I search for the pressure at which the effective hole mass of ZrHfSi2O8 (Amm2) comes to 1.559 mₑ, accepting a deviation of 0.010 mₑ. Each run is a GLLB-SC calculation in GPAW. I took the crystal structures from earlier relaxations with PBE+D3(BJ). Runs are only possible at 0, 1.5, 3 and 6 GPa.

I start at 3 GPa, which gives 1.644 mₑ. Since the result is too high and a single run shows no direction, I add a run at 6 GPa. It yields 1.872 mₑ.

A straight line through the last two runs reaches the target at about 1.9 GPa. The nearest available setting is 1.5 GPa, which gives 1.595 mₑ. The direction was right, the step too small, so I try 0 GPa further on, which gives 1.563 mₑ. That is close enough to the target of 1.559 mₑ, and I stop.